Finding the share of F replaced by H at which CaF2 (fluorite) reaches a target volume per atom

Target: a volume per atom of 12.69 Å³ (tolerance 0.03 Å³) for CaF2 (fluorite), to be reached by adjusting the share of F replaced by H. Method PBEsol+D3, code SIESTA 5.4.2. Only the settings 0, 37.5, 50, 87.5 and 100 % are available for runs.

The search begins at 100 %, which gives 12.58 Å³. The value from the first run, taken at a range limit, is under the target. The search continues on the one open side with 50 %, which gives 12.93 Å³. The last two results, joined by a straight line, reach the target at about 84 %. At 87.5 %, the nearest available setting, the result is 12.69 Å³. This matches the target within tolerance. Three runs in total.